**Screening crystals that contain silicon for a target effective hole mass**

Using MGGAC in VASP, we calculate the effective hole mass of 8 crystals that contain silicon in sequence until one reaches 2.902 mₑ within 0.090 mₑ. Prior relaxation of the structures used r2SCAN.

Below, each candidate is given with its band gap from prior calculations.

```
candidate     structure  band gap (eV)
ZnSiN2             R-3m           3.38
ZnAg2SiS4        Pmn2_1           2.34
Si3P4             P-43m           1.03
Zn2SiSnO6            R3           3.22
HfZn2SiO6            R3           4.43
Zn2Si2SbAs3          C2           1.56
ZnSiSbAs     I2_12_12_1           1.25
ZnSiSb2           I-42d           1.26
```

The choice of the next candidate follows a trend seen in earlier results for crystals that contain silicon: a larger band gap mostly accompanies a larger effective hole mass.

We start with Zn2Si2SbAs3, which gives 0.245 mₑ.

Too low: the next candidate needs a larger band gap. HfZn2SiO6, at 4.43 eV, yields 2.945 mₑ.

With the target of 2.902 mₑ met, this crystal is the one sought, found after two runs.